We search 10 films with (001) faces for an ionisation energy of 7.1 eV within 0.1 eV, running r2SCAN in GPAW 26.7.0 for one candidate after another. Structures come from an earlier relaxation with PBEsol.

Known values of band gap from earlier calculations are collected here for all candidates.

| candidate | crystal structure | film | band gap (eV) |
|---|---|---|---|
| BiVO4(001) | I4_1/a | 11.6 Å | 2.344 |
| OsSe2(001) | – | 9 Å, Se at the surface | 0.382 |
| Ge(001) | P4_32_12 | 10.5 Å, H-capped | 1.465 |
| NaBH4(001) | P4_2/nmc | 11.6 Å | 6.547 |
| CsI(001) | rock salt | 15.3 Å | 4.615 |
| Cu4Ag2S3(001) | – | 8 Å, Ag at the surface | 0.850 |
| BaI2(001) | Pnma | 5.3 Å | 4.652 |
| InCl(001) | – | 9 Å, In at the surface | 1.915 |
| NaH(001) | rock salt | 21.6 Å | 3.809 |
| PbSe(001) | rock salt | 15.4 Å | 0.871 |

For films with (001) faces, earlier results link a larger band gap to a higher ionisation energy in most cases. This trend guides which candidate is tried next. The first candidate is CsI(001), with an ionisation energy of 5.7 eV. That is too low, so a crystal with a larger band gap comes next: NaBH4(001), with a band gap of 6.547 eV. It gives 7.1 eV. This crystal matches the target of 7.1 eV, and the search ends after two runs.